**Finding a target maximum gap near the Fermi level among point defects in crystals that contain germanium**

Which of 8 point defects in crystals that contain germanium has a maximum gap near the Fermi level of 1.82 eV, within 0.08 eV? I calculate the maximum gap near the Fermi level with r2SCAN+SOC in the unnamed plane-wave code, one candidate at a time. From earlier calculations I already know the change in volume per atom of every candidate:

```
candidate  crystal structure                      defect  change in volume (%)
ZnGeAs2                I-42d  Te-doped, cell of 32 atoms                   2.8
CdCu2GeS4             Pmn2_1  Ga-doped, cell of 32 atoms                   0.1
Zn2GeSnN4                 Pc  Ga-doped, cell of 32 atoms                   0.2
MgGeP2                 I-42d  In-doped, cell of 40 atoms                   1.3
Cu2HgGeS4             Pmn2_1  Si-doped, cell of 32 atoms                  -0.9
ZnGeP2                 I-42d  Ga-doped, cell of 40 atoms                   0.3
CaGe2O5                  P-1                      10% Se                   9.1
ZnGeO3                   R3c  In-doped, cell of 40 atoms                   3.6
```

Earlier results for point defects in crystals that contain germanium show that those with a larger change in volume per atom mostly have a larger maximum gap near the Fermi level. I use this to choose the next candidate.

My first calculation is for In-doped ZnGeO3, which gives 2.40 eV.

Since the value is too high, I move to In-doped MgGeP2, whose change in volume per atom is smaller at 1.3 %. The result is 1.78 eV.

This is the crystal I was looking for, so the search ends after two runs.